We want to find, among 9 films that contain silicon, one whose work function is 4.665 eV to within 0.050 eV. Each candidate is calculated in turn with r2SCAN in the unnamed code. The table below lists the mean nearest-neighbour distance of each candidate, taken from earlier calculations.

| candidate | crystal structure | film | mean nearest-neighbour distance (Å) |
|---|---|---|---|
| ThPt2Si2(100) | P4/nmm | 4.3 Å | 2.53 |
| Zr3Si(100) | P4_2/n | 10.9 Å | 2.75 |
| TiFe2Si(110) | Heusler | 9.9 Å | 2.40 |
| TiNbSiGe(010) | Cm | 5.4 Å | 2.48 |
| SrSi2(001) | P4_132 | 6.6 Å | 2.62 |
| NiSi2(111) | fluorite | 15.6 Å | 2.31 |
| ZrTiSi2(100) | – | 8 Å, Ti at the surface | 2.49 |
| Ni4PdSi2Ge(100) | – | 9 Å, Pd at the surface | 2.30 |
| Zr2WSi2(100) | P4/mbm | 6.7 Å | 2.59 |

Earlier results help here. Among films that contain silicon, those whose mean nearest-neighbour distance is larger mostly have a work function that is smaller, and this guides the choice.

A first calculation for Zr3Si(100) yields a work function of 3.475 eV. The result is too low. Following the rule of thumb, we pick TiFe2Si(110), which has a smaller mean nearest-neighbour distance of 2.40 Å, and obtain 4.403 eV. The last two results, taken along a straight line, point to a mean nearest-neighbour distance of about 2.30 Å. Among those left, Ni4PdSi2Ge(100) with 2.30 Å is nearest, and it gives 4.805 eV. Joining the two most recent results by a straight line, the target should lie at a mean nearest-neighbour distance of roughly 2.33 Å. We therefore try NiSi2(111) (2.31 Å) and obtain 4.659 eV. This is the crystal we wanted, and the search ended after four runs.